Tuning the ionisation energy of ZrO2 (P4_2/nmc) by thickness of a film with (100) faces

Runs with PBE in SIESTA are used to find the thickness of a film with (100) faces at which ZrO2 (P4_2/nmc) reaches an ionisation energy of 5.489 eV. A deviation of up to 0.040 eV is accepted. We can run at 5.4, 9.1, 12.7 and 16.3 Å. No other settings are possible.

The search begins with a run at 9.1 Å, which gives 4.902 eV.

Too low so far. To find the direction, we try 5.4 Å. The result is 4.716 eV.

That step was in the wrong direction. A run on the other side, at 12.7 Å, gives 5.354 eV.

The last change was in the right direction. It was too small, so 16.3 Å comes next. It yields 5.507 eV.

This is close enough to the target of 5.489 eV. The search is complete.